### A target band gap among crystals that contain nitrogen

This search goes through 11 crystals that contain nitrogen to find one with a band gap of 3.28 eV, within 0.20 eV. Candidates are calculated one by one with TPSS, using Quantum ESPRESSO 7.5. Before these calculations, the structures had been relaxed with PBEsol, which is a different method.

The following table shows each candidate with its known mean atomic mass.

| candidate | structure | mean atomic mass (u) |
|---|---|---|
| Zr3Si3N8 | R3 | 33.57 |
| YSc4AlN6 | Pm | 31.65 |
| ScN | rock salt | 29.48 |
| TiTaN2 | P4/mmm | 64.21 |
| Y3Si6N11 | P4bm | 29.47 |
| ScAl3N4 | P3m1 | 22.74 |
| AlN | wurtzite | 20.49 |
| MoPN3 | Amm2 | 33.79 |
| Ta5MoC3N3 | P3m1 | 89.90 |
| Ti3AlN | Pm-3m | 36.92 |
| Li2CN2 | I4/mmm | 10.78 |

The choice is guided by earlier results for crystals that contain nitrogen. In these, the crystals with a higher mean atomic mass mostly have a smaller band gap.

First, ScN is calculated. The result is a band gap of 0.00 eV.

The value is short of the target, so a crystal with a lower mean atomic mass comes next. For Li2CN2, with 10.78 u, the result is 4.23 eV.

From the last two results, a straight line points to a mean atomic mass near 14.98 u. AlN is nearest among those left, with 20.49 u, and gives 4.28 eV.

Against the expected tendency, AlN moved the result away from the target. The mean atomic mass alone does not determine the outcome. The search goes on. To lower the result, we choose a higher mean atomic mass. The candidate Y3Si6N11 (29.47 u) gives 3.16 eV.

The value is within the tolerance. This crystal is therefore the one sought, and the search ends after four runs.